To identify which of 13 crystals that contain strontium had a formation energy of -2.566 eV/atom within 0.100 eV/atom, the candidates were calculated individually with PBEsol in VASP.

Earlier calculations had already provided the volume per atom for each candidate, as shown below.

<table>
<tr><th>candidate</th><th>volume per atom (Å³)</th></tr>
<tr><td>SrCaF4 (R-3m)</td><td>14.64</td></tr>
<tr><td>Sr2NbRuO6 (P4/mcc)</td><td>12.40</td></tr>
<tr><td>SrSn2PbO6 (P-6m2)</td><td>15.01</td></tr>
<tr><td>NaSrHfNbO6 (F-43m)</td><td>13.03</td></tr>
<tr><td>SrMgS2 (R-3m)</td><td>21.74</td></tr>
<tr><td>Sr10As5Br4Cl (R-3m)</td><td>31.67</td></tr>
<tr><td>SrAg4SbAs (R3m)</td><td>21.34</td></tr>
<tr><td>SrHg2As2 (I4/mmm)</td><td>24.49</td></tr>
<tr><td>Sr3Zr3Sn2C2 (P-4m2)</td><td>22.74</td></tr>
<tr><td>SrCaF4 (Fd-3m)</td><td>14.65</td></tr>
<tr><td>Sr2ZrHfP4 (Imma)</td><td>21.82</td></tr>
<tr><td>SrMgZrHfO6 (Pmm2)</td><td>14.00</td></tr>
<tr><td>SrTiNiAs2 (I-4m2)</td><td>19.62</td></tr>
</table>

For crystals that contain strontium, previous results indicated that the volume per atom and the formation energy mostly rose together, those with a larger volume per atom having a higher formation energy. This informed the selection.

1. Starting with SrMgS2, the calculation gave -1.775 eV/atom.
2. As the value exceeded the target, the next candidate was SrTiNiAs2, whose volume per atom was smaller at 19.62 Å³. The result was -0.906 eV/atom.
3. The value for SrTiNiAs2 departed from the target rather than approaching it, indicating that factors other than the volume per atom were involved. To lower the result, a candidate with a smaller volume per atom was selected, namely Sr2NbRuO6 (12.40 Å³). It gave -2.544 eV/atom.

The value agreed with the target of -2.566 eV/atom, so this crystal was taken as the one sought.